The question is simple: for which pressure does the density of MgZnSn2O6 (R3) come to 6.453 g/cm³, within a margin of 0.010 g/cm³? Calculations with PBEsol in Quantum ESPRESSO supply the answer. The choice is limited, as the calculations can be carried out only at 0, 2, 4, 6 and 8 GPa.

We begin at 6 GPa, which yields 6.388 g/cm³.

Because pressure raises the density, a value that is too low points towards 8 GPa. Running that setting yields 6.459 g/cm³. That lies within the tolerance, and no further runs are needed.